The aim is to find, among 9 point defects in crystals that contain silicon, a crystal whose maximum gap near the Fermi level is 2.48 eV within 0.09 eV. We use GFN1-xTB in tblite 0.8.0 and calculate one candidate at a time.

The table below lists the distance to the site's neighbours of each candidate, taken from earlier calculations.

| candidate | crystal structure | defect | mean distance to neighbours (Å) |
|---|---|---|---|
| Si5PbC6 | P3m1 | Al-doped, cell of 36 atoms | 2.132 |
| Si3N4 | P6_3/m | O-doped, cell of 28 atoms | 1.891 |
| Si5SnC6 | R3 | B-doped, cell of 24 atoms | 2.029 |
| Si2GeC3 | P3m1 | 6.25% Al | 2.065 |
| TiSi4C5 | R3m | Al-doped, cell of 40 atoms | 2.080 |
| Si5Ge7 | Cm | 6.67% P | 2.447 |
| SiGe | Pm | 16.7% Sb | 2.652 |
| Si2Ge3 | R3m | 5.56% P | 2.466 |
| Si3Ge2 | R-3m | P-doped, cell of 30 atoms | 2.496 |

For point defects in crystals that contain silicon, earlier results suggest that as the distance to the site's neighbours rises, the maximum gap near the Fermi level tends to fall. That helps in choosing which candidate to try.

Our first choice is Si2GeC3 with 6.25% Al, with a result of 2.31 eV. Too low, so we pick a smaller distance to the site's neighbours. For B-doped Si5SnC6, with 2.029 Å, we get 2.45 eV. This crystal is the one we were looking for.